## Finding the strain along [0001] under uniaxial stress that gives MoN (P6_3mc) a chosen transverse strain

The task: find the strain along [0001] under uniaxial stress at which MoN (P6_3mc) has a transverse strain of -0.52 %, within 0.10 %. We calculate with PBEsol in Quantum ESPRESSO 7.5. We restrict the search to -3, -1.5, +1.5 and +3 %, since these are the only settings at which a run is possible.

We start with -1.5 % and obtain 0.48 %. The last value is too high, and a crystal that is stretched in one direction usually shrinks across it. So we step to +3 %, where the calculation returns -0.87 %. If we draw a straight line through the last two results, it hits the target near +1.8 %. At +1.5 %, the nearest setting, we obtain -0.45 %. We are now within the tolerance, so no further run is needed. The search takes three runs in total.

We now collect the runs above in one table, keeping the order in which they ran.

| strain (%) | transverse strain (%) |
|---|---|
| -1.5 | 0.48 |
| 3 | -0.87 |
| 1.5 | -0.45 |